### SrLi2Ga2 (I4/mmm): solving for the biaxial strain in the (001) plane at a wanted mean nearest-neighbour distance

The aim is the biaxial strain in the (001) plane at which SrLi2Ga2 (I4/mmm) has a mean nearest-neighbour distance of 2.748 Å (tolerance 0.001 Å). Runs were done with PET-OMat-S in UPET 0.3.1. Only 0, +1, +2 and +3 % can be run, and nothing in between.

A first run at 0 % yields 2.731 Å.
The value so far is too low. Since stretching a crystal usually moves its atoms apart, the next setting to try is +2 %, which gives 2.744 Å.
From a linear estimate the target lies at about +2.6 %, so next is +3 %, the closest available. It gives 2.748 Å.
That is within the tolerance of the target, so the search stops here after three runs.